We look for the share of Te replaced by Se that gives CdTe (zinc blende) a mean nearest-neighbour distance of 2.87 Å, to within 0.01 Å, using PET-OMat-S in UPET 0.3.1. We can run the calculations only at 0, 25, 50, 75 and 100 %.

We begin with 50 %, which yields 2.75 Å. Below target, direction unknown. Second run at 0 %: 2.87 Å. That lies close enough to 2.87 Å, and the search ends after two runs.